To identify which of 13 crystals of space group P3m1 has a Debye temperature of 458.75 K, within 10.00 K, candidates are calculated singly with PET-OMat-S in UPET. The candidates and their known mean atomic mass are as follows.

```json
[
  {"candidate": "VMoC", "mean atomic mass (u)": 53.0},
  {"candidate": "GaIn5As3P3", "mean atomic mass (u)": 80.1},
  {"candidate": "Zr4Ta2CN5", "mean atomic mass (u)": 67.4},
  {"candidate": "InAlN2", "mean atomic mass (u)": 42.5},
  {"candidate": "AlGaBiSb", "mean atomic mass (u)": 106.9},
  {"candidate": "Ge11Pb5", "mean atomic mass (u)": 114.7},
  {"candidate": "Co5Ni2Cu", "mean atomic mass (u)": 59.4},
  {"candidate": "AlIn2P3", "mean atomic mass (u)": 58.3},
  {"candidate": "ZrGeSnC", "mean atomic mass (u)": 73.6},
  {"candidate": "AlRh", "mean atomic mass (u)": 64.9},
  {"candidate": "In8P3N5", "mean atomic mass (u)": 67.6},
  {"candidate": "NiAuSnSb", "mean atomic mass (u)": 124.0},
  {"candidate": "Cd4Se3S", "mean atomic mass (u)": 89.8}
]
```

In earlier results for crystals of space group P3m1, the Debye temperature is mostly lower when the mean atomic mass is higher. This relation is used to select the next candidate.

1. First, AlGaBiSb is calculated. Its Debye temperature is 213.80 K.
2. The result is too low. The next candidate, Co5Ni2Cu, has a lower mean atomic mass (59.4 u) and gives 458.06 K.

The result agrees with the target of 458.75 K within the tolerance. The search ends with this crystal.